# Search among crystals of space group F222 that contain silicon for a set lattice parameter c

Question: which of 12 crystals of space group F222 that contain silicon has a lattice parameter c of 8.345 Å, within 0.020 Å? The lattice parameter c is calculated for one candidate at a time, with LDA in VASP 6.6.1. For each candidate the table gives the mean atomic mass, which is known beforehand.

```
candidate   mean atomic mass (u)
TaNbSi4                     64.4
TiNbSi4                     42.2
ZrNiSi2Ge2                  58.6
HfNiSi2Ge2                  73.1
TiTaSi4                     56.9
TiVSi2Ge2                   50.0
TiWSi4                      57.3
TiTaSi2Ge2                  71.7
HfWSi4                      79.1
ZrTaSi4                     64.1
VWSi4                       57.9
TiVSi4                      35.2
```

Earlier results for crystals of space group F222 that contain silicon show that those with a higher mean atomic mass mostly have a larger lattice parameter c. This guides the choice.

Starting with HfWSi4, the lattice parameter c comes out at 8.595 Å. Since the value is too high, a crystal with a lower mean atomic mass is chosen next. This is ZrTaSi4, with 64.1 u, and it gives 8.708 Å. The rule of thumb fails for ZrTaSi4: its result lies further off. The mean atomic mass is only a rough guide. To bring the value down, TiNbSi4 is chosen (mean atomic mass 42.2 u, lower). Result: 8.543 Å. The result is above target. Next comes TiVSi4, whose mean atomic mass is lower at 35.2 u, and it gives 8.354 Å. This is the crystal that was looked for, so the search stops here.